Crystals of three elements screened for a given transverse speed of sound

This search went through 14 crystals of three elements to find one with a transverse speed of sound of 3.84 km/s, within 0.10 km/s, with the transverse speed of sound obtained for each candidate in turn from PBE calculations in GPAW.

Earlier calculations had given the volume per atom for every candidate. The values were as follows.

| candidate | volume per atom (Å³) |
|---|---|
| MnCo2Si (Heusler) | 11.2 |
| RbMnF3 (cubic perovskite) | 16.0 |
| Sr2AsH (P4/mmm) | 26.7 |
| Al3AsP2 (I-4m2) | 21.8 |
| HfTiN2 (P4/mmm) | 10.8 |
| B3SbAs2 (Imm2) | 15.3 |
| WSiAs (P4/nmm) | 15.7 |
| Si6SnC (R3m) | 19.1 |
| K3NaH4 (Pm-3m) | 20.8 |
| Al2CoRu (P4/mmm) | 12.7 |
| ZrCoP (half-Heusler) | 15.4 |
| LiIn2Pt (Heusler) | 18.0 |
| Hf2TiC3 (P-3m1) | 11.9 |
| Cd2HgTe3 (P3m1) | 36.1 |

We used a trend seen in earlier results for crystals of three elements: a larger volume per atom mostly went with a lower transverse speed of sound.

The first candidate was WSiAs, whose transverse speed of sound came out at 2.82 km/s. The result was below the target, and we moved to a smaller volume per atom with HfTiN2 (10.8 Å³), which gave 4.18 km/s. A linear estimate from the last two results placed the target near a volume per atom of 12.0 Å³. The closest remaining candidate was Hf2TiC3 (11.9 Å³), which gave 4.16 km/s. The result was above the target, and we moved to a larger volume per atom with ZrCoP (15.4 Å³), which gave 3.58 km/s. The last two results, joined by a straight line, suggested a volume per atom of about 13.8 Å³. The next run was therefore for Al2CoRu, at 12.7 Å³, and gave 3.94 km/s. This was the crystal we had been looking for, and the search ended there.